Adjusting biaxial strain in the (001) plane to reach a target strain normal to the plane for ScInN2 (P-4m2)

Search over biaxial strain in the (001) plane for ScInN2 (P-4m2): the strain normal to the plane should come to −1.56 % within 0.30 %. Calculations: PET-OMAD-S, UPET 0.3.1. Calculations can be done at -2, -1, +1 and +2 % only.

Run 1 at +2 % yields −2.83 %. Current value: too low. It is known that a crystal that is stretched in a plane usually gets thinner across it. This points to +1 % as the next setting, and it gives −1.37 %.

This meets the target within the tolerance, and no further runs are needed. Exactly −1.56 % corresponds to about +1.13 %, by interpolation.